At which biaxial strain in the (001) plane does InBN2 (P-4m2) have a Young's modulus of 293.99 GPa, within 0.60 GPa? The calculations below, done with PBEsol in Quantum ESPRESSO, answer this. Settings other than -1, -0.5, 0, +0.5 and +1 % cannot be run.

Run one, at 0 %: 292.63 GPa. This is below the target, and the direction is not yet known. A second run at -1 % gives 298.27 GPa. The target lies between the results at -1 % and 0 %, so the next run is at -0.5 %, between them. It gives 295.62 GPa. Between the neighbouring settings -0.5 % and 0 %, the result crosses 293.99 GPa, but neither one is within the tolerance. So no available setting meets the target. The closest result is 292.63 GPa, from 0 %. Linear interpolation puts 293.99 GPa at about -0.23 %.